To find an ionisation energy of 5.22 eV within 0.10 eV among 12 films with (110) faces that contain oxygen, the candidates are calculated one by one with PBEsol in VASP. The following table reports the mean nearest-neighbour distance of each candidate from earlier calculations.

```
candidate       crystal structure                    film  mean nearest-neighbour distance (Å)
Zn3Se2O(110)                    –  12 Å, O at the surface                                2.207
Sr2InPO6(110)               Fm-3m                  10.9 Å                                1.935
HfTiO4(110)                I4_1md                   9.4 Å                                1.887
ZrSiSeO3(110)                   –  9 Å, Se at the surface                                1.824
SiCO4(110)                 C222_1                   4.4 Å                                1.434
Zn2SeO(110)                     –   8 Å, O at the surface                                2.090
La2YCu3O6(110)               C2/m                  10.8 Å                                1.909
CdO(110)                        –  9 Å, Cd at the surface                                2.145
Cd2As2O7(110)                C2/m                   5.5 Å                                1.800
Zr3Hf2O10(110)                  –  7 Å, Hf at the surface                                1.982
Sc2Si2O7(110)                C2/m                  10.1 Å                                1.712
NbBO4(110)               I4_1/amd                   8.8 Å                                1.569
```

For films with (110) faces that contain oxygen, earlier results indicate that the mean nearest-neighbour distance and the ionisation energy mostly move in opposite directions: a larger mean nearest-neighbour distance tends to accompany a smaller value of ionisation energy. The choice of candidates follows this.

The first candidate is ZrSiSeO3(110), with an ionisation energy of 5.39 eV. Too high a value calls for a larger mean nearest-neighbour distance, so HfTiO4(110) (1.887 Å) follows. It gives 7.60 eV. Contrary to the rule of thumb, HfTiO4(110) lies further from the target than the previous candidate. Other factors besides the mean nearest-neighbour distance evidently matter, and the search goes on. To bring the value down, the next candidate is CdO(110), with a larger mean nearest-neighbour distance of 2.145 Å. Its result is 5.76 eV. Because the result is too high, Zn3Se2O(110) is calculated next. Its mean nearest-neighbour distance of 2.207 Å is larger, and it yields 5.21 eV. With this result the search for a crystal matching 5.22 eV is complete.